At what biaxial strain in the (0001) plane does ReSnSe4 (P-6m2) reach a volume per atom of 22.742 Å³, within 0.030 Å³? I worked it out with rev-vdW-DF2 calculations in VASP. Runs are only possible at -0.8, 0, +0.8 and +1.6 %, so I'll stick to those.

At 0 % the first calculation gives 22.965 Å³.

The current value is too high. I went to -0.8 % because stretching a crystal usually gives it more volume, and that run returned 22.745 Å³. That meets the target within the tolerance, after two runs.